Finding the strain along [100] under uniaxial stress that gives SiO2 (rutile) its wanted minimum direct gap

We ask at which strain along [100] under uniaxial stress the minimum direct gap of SiO2 (rutile) reaches 6.52 eV, within 0.01 eV, and answer this with calculations using SCAN in VASP. Runs are available at -3, -2, -1 and 0 % and at no other settings.

At -3 %, the first calculation yields 6.69 eV.
With the first run at the edge of the range and its value too high, every remaining candidate lies on one side. The search turns to -1 % and obtains 6.54 eV.
Still short of the target after a step in the right direction, the search proceeds to 0 % and finds 6.48 eV.
Between the adjacent settings -1 % and 0 %, the result passes through 6.52 eV, but neither setting comes within the tolerance. Of the two, -1 % lies closer, giving 6.54 eV. Interpolating linearly, the target corresponds to roughly -0.7 %.

For reference, the table below gives the full sequence of runs described so far.

```
strain (%)  minimum direct gap (eV)
-3                             6.69
-1                             6.54
0                              6.48
```